Our target is a density of 5.748 g/cm³ for LaNb2AgO7 (I-4m2), within 0.020 g/cm³. We vary the pressure and calculate each setting with PET-MAD-S 1.6 in UPET. We restrict the search to 0, 2.5, 5, 7.5 and 10 GPa, since these are the only settings at which a run is possible.

Our first setting is 10 GPa. It gives 6.084 g/cm³. The value so far is too high. Since pressure raises the density, we move to 7.5 GPa, which gives 5.983 g/cm³. A linear estimate from the last two runs points to about 1.7 GPa. We run at 2.5 GPa, the closest setting we have, and get 5.748 g/cm³. This is within the tolerance, so the search stops here.